## Screening crystals that contain silicon for a target volume per atom

This search looks among 9 crystals that contain silicon for a volume per atom of 23.5 Å³ within 0.6 Å³. Candidates are taken one by one, and each is calculated with PBE+D3(BJ) in VASP.

The mean atomic mass of each candidate is already known and is listed below.

| candidate | mean atomic mass (u) |
|---|---|
| SiSn3S8 (P-3m1) | 53 |
| SiSn3Se8 (P-3m1) | 85 |
| SiO2 (rutile) | 20 |
| SiSn3Te8 (P-3m1) | 117 |
| CdSiN2 (P3m1) | 42 |
| HfTaSi2O8 (C2/m) | 45 |
| Si3GeC2O4 (C2) | 24 |
| SiSn3Se6S2 (P-3m1) | 77 |
| SiC7 (P-6m2) | 14 |

Among crystals that contain silicon, a higher mean atomic mass has mostly gone with a larger volume per atom in earlier results. This guides which candidate to try next.

The search begins with SiSn3Se8, for which the volume per atom is 24.4 Å³. Because the last result is too high, the next choice is SiSn3Se6S2, a crystal with a lower mean atomic mass (77 u). It gives 23.6 Å³. The result is within the tolerance, so this is the crystal we were looking for.